## Matching a wanted volume per atom within crystals of space group Cmce: a computational search

Using VASP 6.6.1 with PBE+U, we calculate the volume per atom of 14 crystals of space group Cmce, one at a time, until one reaches 16.5 Å³ within 0.6 Å³. The candidates and their known mean atomic mass are as follows.

<table>
<tr><th>candidate</th><th>mean atomic mass (u)</th></tr>
<tr><td>Gd2GaCu2</td><td>102.26</td></tr>
<tr><td>KBaFeO3</td><td>46.71</td></tr>
<tr><td>Eu2Mg3Sb4</td><td>95.99</td></tr>
<tr><td>Sr2EuAlBi3</td><td>140.16</td></tr>
<tr><td>CoPb2F6</td><td>65.26</td></tr>
<tr><td>RbBaCrO3</td><td>53.80</td></tr>
<tr><td>GdAuAs2</td><td>126.02</td></tr>
<tr><td>KSrNiO3</td><td>38.90</td></tr>
<tr><td>CsRbCrO3</td><td>53.06</td></tr>
<tr><td>NaSrMnO3</td><td>35.59</td></tr>
<tr><td>Ca2FeF6</td><td>27.78</td></tr>
<tr><td>V2Fe2CoO8</td><td>30.81</td></tr>
<tr><td>FePbCO4</td><td>48.44</td></tr>
<tr><td>Eu3GaP3</td><td>88.36</td></tr>
</table>

For crystals of space group Cmce, earlier results suggest that the volume per atom is mostly larger where the mean atomic mass is higher, and the search follows this trend. The first candidate is Gd2GaCu2, with a volume per atom of 20.6 Å³. The value is above the target. The next candidate should have a lower mean atomic mass. Eu3GaP3 has 88.36 u, and it gives 26.1 Å³. For Eu3GaP3, the value went the wrong way despite its mean atomic mass, which shows that other factors matter too. The search goes on. To bring the value down, the search moves to a lower mean atomic mass and takes NaSrMnO3 (35.59 u), which gives 15.7 Å³. By a linear estimate the target lies at a mean atomic mass of about 39.65 u. KSrNiO3 (38.90 u) is the nearest candidate left and gives 16.2 Å³. The search ends here, since this crystal is the one that matches 16.5 Å³.